Among 14 crystals that contain magnesium, a band gap of 0.58 eV (tolerance 0.10 eV) is sought. Each candidate is calculated in turn with AM05 using Quantum ESPRESSO. The structures used here come from an earlier relaxation with PBE. Each candidate's mean atomic mass is available in advance, as listed here.

| candidate | structure | mean atomic mass (u) |
|---|---|---|
| Mg3ZnO4 | P4/mmm | 25.29 |
| Mg2SeS | P-4m2 | 39.91 |
| Mg2ZnPbTe4 | R3m | 103.95 |
| MgSnC2N4 | C2/m | 27.88 |
| BaMg2P2 | P-3m1 | 49.58 |
| MgZn2CdS4 | P3m1 | 49.46 |
| Mg3ZnO4 | R-3m | 25.29 |
| MgHg3Sn2Se8 | C2 | 106.80 |
| MgAg3 | Cmmm | 86.98 |
| MgHgTeSe | Pmm2 | 107.87 |
| Mg3ZnO4 | Pm-3m | 25.29 |
| CaMgSi | Pnma | 30.82 |
| Mg2TiGeO6 | R3 | 26.51 |
| Ba3Mg2Hf3Bi10 | Amm2 | 171.44 |

In earlier results for crystals that contain magnesium, the band gap is mostly smaller when the mean atomic mass is higher. This is used to choose the next candidate. For CaMgSi, the first candidate, the band gap comes out as 0.00 eV. The value is below the target, so Mg3ZnO4 (P4/mmm) comes next. Its mean atomic mass, 25.29 u, is lower, and its result is 2.38 eV. This is too high, so the next candidate has a higher mean atomic mass: MgSnC2N4, with 27.88 u. It gives 0.51 eV. This crystal meets the criterion, so no further candidates are checked.